## Finding the pressure at which Cd3Hg2Te5 (R3m) has the required lattice parameter a

The aim is to find the pressure at which the lattice parameter a of Cd3Hg2Te5 (R3m) comes to 4.6673 Å, within 0.0040 Å, using PET-OMat-S calculations in UPET. The accessible settings are limited to 0, 0.5, 1 and 1.5 GPa, and no intermediate values can be run.

The first run, at 1 GPa, gives 4.6555 Å. At this stage the value is too low. Given that pressure usually shortens the lattice parameters, 0.5 GPa is the setting to try next, and it gives 4.6762 Å. Between the neighbouring settings 0.5 GPa and 1 GPa lies the target of 4.6673 Å, but neither result is within the tolerance. The nearest result belongs to 0.5 GPa, at 4.6762 Å. Interpolating linearly between the two gives about 0.71 GPa as the point where the target would be reached.